This section describes how I searched for the share of W replaced by Mo at which the mean nearest-neighbour distance of W3Si5Ge (Cm) equals 2.5976 Å within 0.0005 Å, with calculations at the PBEsol level in GPAW 26.7.0. Only 0, 33.3, 66.7 and 100 % can be used as settings.

Starting at 0 %, I obtain 2.6035 Å.

First run: an extreme setting, and the value is too high. There is nothing further out in that direction, so the search moves the other way. 33.3 % gives 2.6005 Å.

A straight line through the last two runs reaches the target at about 65 %. The nearest available setting is 66.7 %, which gives 2.5978 Å.

The value is within the tolerance, so the search was complete after three runs.

Below, each run mentioned in the text appears in the order in which I performed it.

| share replaced (%) | mean nearest-neighbour distance (Å) |
|---|---|
| 0 | 2.6035 |
| 33.3 | 2.6005 |
| 66.7 | 2.5978 |